**Finding the right share of Ti replaced by Ga for a target distance to the site's neighbours of Ti (hcp)**

At what share of Ti replaced by Ga is the distance to the site's neighbours of Ti (hcp) equal to 2.8592 Å, within 0.0009 Å? We settle this with HSE06 calculations in the unnamed plane-wave code. Only the settings 0, 2.08, 3.12 and 5.56 % can actually be computed here.

We start at 2.08 % and get 2.8652 Å. This lies above the target. To see which way the value moves, we run at 3.12 % as well and get 2.8592 Å. That meets the target, so we stop after two runs.